### Which pressure sets the lattice parameter c of Y2ScAlO6 (P-6m2) to a given value

Question: at what pressure does the lattice parameter c of Y2ScAlO6 (P-6m2) reach 11.6919 Å, within 0.0070 Å? I answered this with PBEsol calculations in GPAW 26.7.0. The setting can only take the values 0, 1.5, 3 and 6 GPa.

The initial calculation at 0 GPa gives 11.7305 Å. The value so far is too high. Since pressure usually shortens the lattice parameters, the next setting to try is 3 GPa, which gives 11.6596 Å.

A straight-line estimate through the last two runs gives about 1.6 GPa. Running the nearest setting, 1.5 GPa, yields 11.6944 Å. That is within the tolerance of the target, so the search stops here after three runs.

All runs described above, in the order they were made:

```
pressure (GPa)    c (Å)
0               11.7305
3               11.6596
1.5             11.6944
```